### Crystals of space group P-3m1: locating a crystal with a prescribed basal-plane thermal expansion coefficient at 300 K

To identify a crystal with a basal-plane thermal expansion coefficient at 300 K of 37 ×10⁻⁶/K (tolerance 1 ×10⁻⁶/K) among 15 crystals of space group P-3m1, PET-OMAD-S calculations were run in UPET 0.3.1 for one candidate at a time. Earlier calculations had given the bulk modulus of every candidate. These values are collected in the following table.

| candidate | bulk modulus (GPa) |
|---|---|
| SnPb2S3 | 52.86 |
| SnPb2Se3 | 47.17 |
| SrMg2Sb2 | 38.37 |
| K2PdC2 | 36.38 |
| Ga3Ni2 | 128.51 |
| BaMg2P2 | 53.53 |
| SrZn2N2 | 120.34 |
| Y2O3 | 147.41 |
| Mg3As2 | 54.07 |
| CaMg2N2 | 109.04 |
| SrMg2As2 | 47.55 |
| SnPb2SeS2 | 53.33 |
| In3Pd2 | 101.28 |
| Hf2TiC3 | 229.61 |
| MgPb2S3 | 60.07 |

Among crystals of space group P-3m1, earlier results showed that the basal-plane thermal expansion coefficient at 300 K was mostly smaller where the bulk modulus was higher, and candidates were chosen accordingly.

The search began with SnPb2S3, which gave 31 ×10⁻⁶/K. As the last result was too low, the search moved to a lower bulk modulus and took K2PdC2 (36.38 GPa), giving 37 ×10⁻⁶/K. This value agreed with the target of 37 ×10⁻⁶/K within the tolerance, and the crystal was taken as the one sought.